Calculations with PBEsol in VASP 6.6.1 are used to identify the biaxial strain in the (0001) plane that brings the density of Si8GeSn (R3m) to 3.12 g/cm³, within 0.01 g/cm³. Calculations can be performed only at the following settings: -0.75, 0, +0.75 and +1.5 %.

An initial calculation at -0.75 % yields 3.23 g/cm³. The result so far is too high. The relation that stretching a crystal usually lowers its density determines the side on which the search continues, and the calculation at 0 % yields 3.20 g/cm³. According to a linear estimate from the last two runs, the target lies at about +2.00 %. The calculation is carried out at +1.5 %, the nearest available setting, and produces 3.13 g/cm³. The result is therefore close enough to the target of 3.12 g/cm³, and the search ends after three runs.